Solution sheet: electron affinity of sheets that contain phosphorus

We look for a crystal with an electron affinity of 3.60 eV, allowing 0.06 eV. There are 13 candidates, all sheets that contain phosphorus. The calculations use HSE06@PBE in GPAW 26.7.0, one candidate at a time. The geometries used here were relaxed with another method, PBEsol.

Earlier calculations provide the band gap. The table shows it for each candidate.

| candidate | band gap (eV) |
|---|---|
| B3PN2 | 3.0 |
| AlP | 3.2 |
| PbPSe3 | 2.1 |
| PbPS3 | 2.9 |
| AlBP2 | 2.3 |
| PbPTe3 | 1.5 |
| BP | 1.4 |
| PbP | 1.0 |
| SiP | 2.6 |
| HgPSe2S | 2.3 |
| Ga3P2N | 2.2 |
| Al3P2N | 2.7 |
| B3P2N | 1.5 |

Earlier results for sheets that contain phosphorus help here. In these, the electron affinity is mostly smaller when the band gap is larger.

Start with B3PN2. The result is 2.10 eV.

The value is too low. A smaller band gap should help, so we try PbPTe3 (1.5 eV). It gives 3.78 eV.

That is too high. So a crystal with a larger band gap is next: PbPSe3, with 2.1 eV. It gives 3.75 eV.

Too high. Next is HgPSe2S, whose band gap is larger (2.3 eV). The result is 3.98 eV.

The result for HgPSe2S moved away from the target. This goes against the rule of thumb. So the band gap is not all that counts. The search goes on. Since the value is too high, the next candidate has a larger band gap: Al3P2N, with 2.7 eV. Result: 2.52 eV.

Below the target. The next candidate, SiP, has a smaller band gap of 2.6 eV. It gives 3.57 eV.

This crystal matches the target. The search ends.